**Which biaxial strain in the (11-20) plane gives GeTe (R3m) the required density**

We search for the biaxial strain in the (11-20) plane that brings the density of GeTe (R3m) to 6.155 g/cm³ within 0.010 g/cm³, using PBEsol in Quantum ESPRESSO. The setup permits calculations at 0, +1, +2 and +3 % and at no other settings.

A first calculation at 0 % returns 6.358 g/cm³.

The current result is too high, and stretching a crystal usually lowers its density. The search therefore tries +1 % next and obtains 6.261 g/cm³.

From the last two runs, a linear estimate gives about +2.1 %. The closest setting is +2 %, and it gives 6.161 g/cm³.

That meets the target of 6.155 g/cm³ within the tolerance, and the search stops.